The task is to find, among 12 crystals of space group P-4m2, one with a maximum zone-centre phonon frequency without LO shift of 796.02 cm⁻¹ to within 20.00 cm⁻¹. I run SevenNet-0 in SevenNet for one candidate after another.

Earlier calculations provide the mean nearest-neighbour distance for all candidates, as follows.

```
candidate      mean nearest-neighbour distance (Å)
FeCo3Ni3Pd                                    2.49
Ti2Al2NiCu2Pt                                 2.60
ZnCdO2                                        2.07
La2FeMoPb2                                    2.92
Gd2AuAs4                                      2.75
InBN2                                         1.80
LaTaO4                                        2.20
WSiC2                                         1.92
GaInAs2                                       2.56
YTaN2F2                                       2.10
Zr2HfTiSe8                                    2.73
GaInSb2                                       2.76
```

For crystals of space group P-4m2, earlier results link a larger mean nearest-neighbour distance to a lower value of maximum zone-centre phonon frequency without LO shift in most cases. I pick candidates with this in mind.

I start with La2FeMoPb2, which gives 147.85 cm⁻¹. Below the target. A crystal with a smaller mean nearest-neighbour distance comes next, WSiC2 with 1.92 Å, giving 685.43 cm⁻¹. Since this falls short, the next candidate should have a smaller mean nearest-neighbour distance. I choose InBN2, at 1.80 Å, and get 802.03 cm⁻¹. The result lies within the tolerance, so this crystal is the one sought.